The question is which of 15 crystals that contain germanium has a minimum direct gap of 1.480 eV, within 0.100 eV. To answer it, the minimum direct gap is calculated with HSE06 in the unnamed code, one candidate after the other. Structural relaxation was done beforehand, with PBEsol. Each candidate is listed here with its mean atomic mass, which needs no new calculation.

```
candidate           mean atomic mass (u)
Zn2GeO3 (P3m1)                      41.9
Hf2CoCuGe2 (R3m)                   104.1
ZrSiGe2O8 (Cmm2)                    32.7
SiGeO4 (P-3m1)                      27.5
ZnCu2GeSe4 (I-42m)                  72.6
Si4GeSn3 (Cm)                       67.6
Mg2ZnGeO4 (P4mm)                    31.3
SiGeSnCO8 (Imm2)                    30.0
Si3Ge (Cm)                          39.2
SiGe5N8 (Pm)                        35.9
SiGe9 (R3m)                         68.2
TiGeO4 (Pmmm)                       30.7
Si14GeSn (P-42m)                    36.5
CaCdGeP2 (P6_3mc)                   57.4
Zr3GeO8 (Cmmm)                      39.5
```

Among crystals that contain germanium, a higher mean atomic mass mostly goes with a smaller minimum direct gap, according to earlier results. The search uses this to choose the next candidate. Calculating TiGeO4 first gives a minimum direct gap of 3.148 eV. Too high. A higher mean atomic mass should help, so CaCdGeP2 (57.4 u) comes next and yields 0.589 eV. A linear estimate from the last two results places the target near a mean atomic mass of 48.1 u. The closest remaining candidate is Zn2GeO3 (41.9 u), which yields 1.520 eV. That matches the target of 1.480 eV, so this is the crystal that was sought.